Volume per atom of MgS (P6_3mc) as a function of strain along [1-100] under uniaxial stress

At what strain along [1-100] under uniaxial stress does the volume per atom of MgS (P6_3mc) equal 22.448 Å³ to within 0.005 Å³? This is determined by PBEsol+D3 calculations in SIESTA 5.4.2. Runs can be performed at -1.5, -1, -0.5 and 0 %, and at no other setting.

Starting at -1 %, the result is 22.477 Å³.

Present result: too high. Relevant relation: stretching a crystal usually gives it more volume. Next setting: -1.5 %. Result at -1.5 %: 22.449 Å³.

The result, 22.449 Å³ at -1.5 %, lies within the tolerance. The search ends after two runs.